This memo describes a search among 11 crystals that contain copper for a crystal whose volume per atom is 23.549 Å³, within 0.400 Å³. Each candidate is calculated in turn with MACE-MPA-0 in MACE.

The table below lists the mean atomic mass of each candidate, which is already known.

```
candidate    structure  mean atomic mass (u)
CdCuPb2O4       P4/mmm                 81.79
TlCuO2        P6_3/mmc                 74.98
Al4Cu3            C2/m                 42.65
Cu3Rh             R-3m                 73.39
ScIn3Cu4O8        P2/m                 48.22
HfZnCu2Se4       I-42m                 85.86
Co2Cu3AgSn2       Amm2                 81.72
Ni3Cu3Sn2         Amm2                 75.52
CuGe3TeSe3      P4/mmm                 80.74
BaCuO2            Cmcm                 58.22
ZnCuSn2O6           R3                 46.23
```

In earlier results for crystals that contain copper, the mean atomic mass and the volume per atom mostly rise together, so that a higher mean atomic mass tends to mean a larger volume per atom. The candidates are picked with this in mind.

A first calculation for Ni3Cu3Sn2 gives a volume per atom of 13.633 Å³.

The result is below the target. We therefore move to a crystal with a higher mean atomic mass, namely HfZnCu2Se4 (85.86 u), which gives 23.672 Å³.

With this result, the search for a crystal near 23.549 Å³ is complete.